We search 11 crystals that contain germanium for one with a transverse speed of sound of 2.54 km/s, within 0.08 km/s, and calculate the transverse speed of sound with PBEsol in the unnamed code for one candidate at a time. The following table gives the known mean atomic mass for each candidate.

```
candidate              mean atomic mass (u)
ZnCu2GeTe4 (I-42m)                     96.9
Ca2GeO4 (P2_1/c)                       31.0
NiSiGe (P4/mmm)                        53.1
CoGe (CsCl type)                       65.8
GeSn3O8 (C2/m)                         46.4
Zr3Mn3Ir3SiGe2 (Imm2)                  99.0
Cs4ZrGeCl12 (R-3m)                     62.3
Si4GeC (P3m1)                          32.8
Cu4GeTe5 (R-3m)                        96.5
Ti4InGeC2 (P-6m2)                      50.4
MgNi2Ge (Heusler)                      53.6
```

Earlier results for crystals that contain germanium show that those with a higher mean atomic mass mostly have a lower transverse speed of sound, and this guides the choice. The search begins with CoGe. Its transverse speed of sound is 1.93 km/s. The last value lies below the target, so the next candidate needs a lower mean atomic mass. We choose Ti4InGeC2 (50.4 u), which gives 4.29 km/s. The linear estimate through the last two points is a mean atomic mass of 61.8 u. The nearest candidate still open is Cs4ZrGeCl12, with 62.3 u. The result is 1.32 km/s. By linear estimate from the last two results, the target lies near a mean atomic mass of 57.4 u. The closest remaining candidate, MgNi2Ge at 53.6 u, gives 2.50 km/s. This crystal meets the criterion, and the search closes.